The task is to find the pressure at which Mg2ZnGe3S6 (P2/m) has a lattice parameter b of 3.60 Å, within 0.01 Å, using r2SCAN in VASP. Calculations are available only at the following settings: 0, 3, 6 and 9 GPa.

The first run, at 0 GPa, gives 3.73 Å.
The value so far is too high. Since pressure usually shortens the lattice parameters, the next run uses 3 GPa, which gives 3.68 Å.
A straight line through the last two runs reaches the target at about 7.8 GPa. The nearest available setting, 9 GPa, gives 3.61 Å.
The result meets the target of 3.60 Å within the tolerance, so no further run is needed. The search took three runs.

All runs, in the order performed, are collected in the table below.

| pressure (GPa) | b (Å) |
|---|---|
| 0 | 3.73 |
| 3 | 3.68 |
| 9 | 3.61 |